Using PBEsol+D3(BJ)-ATM in the unnamed code, we look for the thickness of a hydrogen-capped film with (11-20) faces at which the band gap of SiGe3 (R3m) equals 0.922 eV to within 0.030 eV. Keep in mind that calculations can be run only at 5.9, 7.9, 9.8 and 11.8 Å, so the answer has to be one of these settings.

A first run at 5.9 Å yields 1.386 eV.

Because the first run already sat at the end of the range and came out too high, every remaining setting lies on one side of it. We therefore continued with 9.8 Å and obtained 0.919 eV. The result lies within the tolerance, which completes the search after two runs.